## CoCuAu2 (C2/m): lattice parameter a against pressure

The lattice parameter a of CoCuAu2 (C2/m) should come to 8.5898 Å, within 0.0100 Å. Runs with EAM in LAMMPS search for the pressure that gives it. Calculations can be done at 0, 3, 6 and 12 GPa and at no other settings.

A first run at 6 GPa yields 8.6973 Å. Because pressure usually shortens the lattice parameters, a value that is too high points to 12 GPa as the next setting. It gives 8.5889 Å.

This meets the target of 8.5898 Å within tolerance, and no further runs are needed. An interpolation between runs gives about 11.95 GPa for exactly 8.5898 Å.